Calculations with PBE in Quantum ESPRESSO 7.5, done for one candidate at a time, are used to find which of 8 crystals that contain silicon has a band gap of 2.19 eV, within 0.10 eV.

Listed below is the mean nearest-neighbour distance for each candidate, as found in earlier calculations.

| candidate | structure | mean nearest-neighbour distance (Å) |
|---|---|---|
| La2AlPtSi2 | Imm2 | 2.7089 |
| CoNiSi4 | R-3m | 2.3106 |
| Tl2SiF6 | Fm-3m | 2.0277 |
| NaSiGeN3 | Cm | 1.8657 |
| Si2GeC | P6_3mc | 2.0497 |
| ZrSiS4 | Cmmm | 2.3721 |
| VInSi2O8 | I-4m2 | 1.7111 |
| ZnSiN2 | R-3m | 2.0027 |

Since earlier results for crystals that contain silicon show a smaller band gap mostly where the mean nearest-neighbour distance is larger, the candidates are chosen with this in mind.

1. First comes La2AlPtSi2, whose band gap comes out as 0.00 eV.
2. With the value below the target, CoNiSi4 is tried next for its smaller mean nearest-neighbour distance of 2.3106 Å. The result is 0.00 eV.
3. For NaSiGeN3, chosen for its smaller mean nearest-neighbour distance of 1.8657 Å after a result that was too low, the calculation gives 2.91 eV.
4. The last two results, joined by a straight line, point to a mean nearest-neighbour distance of about 1.9758 Å. Taking ZnSiN2 (2.0027 Å), the closest remaining, gives 2.16 eV.

The target of 2.19 eV is met within the tolerance by this crystal, and no further candidates are needed.